I want the band gap of ZrTiO4 (I-4m2) to come to 3.75 eV, within 0.01 eV, and I search for the strain along [001] under uniaxial stress that achieves this with G0W0@PBEsol calculations in VASP 6.6.1. Before these calculations, I relaxed the crystal structures with a different method, PBE. You can choose among -3, -1.5, 0, +1.5 and +3 %, since these are the settings at which runs can be done.

Starting at −3 %, I obtain 3.69 eV.

My first run already used a setting at one end of the range, and its value came out too low. That leaves only settings on one side, so I try −1.5 % next. It gives 3.75 eV. That is close enough to 3.75 eV, and the search ends.